Task: among 10 crystals that contain germanium, find one with a bulk modulus of 270.90 GPa, within 7.00 GPa. I compute one candidate at a time, using PET-OMAD-S in UPET. The volume per atom of every candidate is already known from earlier calculations. I list them here.

| candidate | structure | volume per atom (Å³) |
|---|---|---|
| Ge3Sn5C2 | I-4m2 | 22.8 |
| Ge3PbSe4 | Pm-3m | 23.6 |
| Si2Ge3C | P3m1 | 17.9 |
| Ti3WSi5Ge3 | P2 | 14.2 |
| Si3Ge3N8 | R-3m | 9.1 |
| HfGeN2 | P4/mmm | 11.5 |
| Y2Ge2O7 | C2/m | 14.0 |
| Ge2SnPb3 | P3m1 | 33.6 |
| Sc2GeTe4 | Cmme | 27.9 |
| Pt6GeSb | I4mm | 15.8 |

I rely on a trend seen in earlier results for crystals that contain germanium: a larger volume per atom usually means a lower bulk modulus. I start with Y2Ge2O7. Its bulk modulus comes out at 125.48 GPa. That is below the target. Next is Si3Ge3N8, with a smaller volume per atom of 9.1 Å³. Result: 268.15 GPa. This crystal fits, which ends the search.